Calculations with WC, run in SIESTA, are used to find the pressure that gives Ag2O (Pn-3m) a lattice parameter a of 4.5747 Å within 0.0080 Å. Runs may be made at 0, 3, 6 and 12 GPa. No other settings are possible.

The first run, at 3 GPa, gives 4.6833 Å. It is known that pressure usually shortens the lattice parameters. With the current value too high, this points to 6 GPa as the next setting, which gives 4.6397 Å. Drawing a straight line through the last two results places the target at about 10.5 GPa. The run is made at 12 GPa, the nearest setting, and gives 4.5703 Å. Since this is within the tolerance, the search is closed, having taken three runs in total.